This report tracks a search: we vary the biaxial strain in the (001) plane for Rb2InCuCl6 (Fm-3m) until its strain normal to the plane reaches -1.572 % within 0.300 %, calculating with PBEsol in VASP. We restrict the search to -2.4, -1.2, +1.2 and +2.4 %, since the setup allows runs at these settings only.

The first run, at +2.4 %, gives -2.508 %.

The last run leaves the value too low. It is known that a crystal that is stretched in a plane usually gets thinner across it. Accordingly, the next run takes +1.2 %, giving -1.590 %.

This is within the tolerance, so the search ends.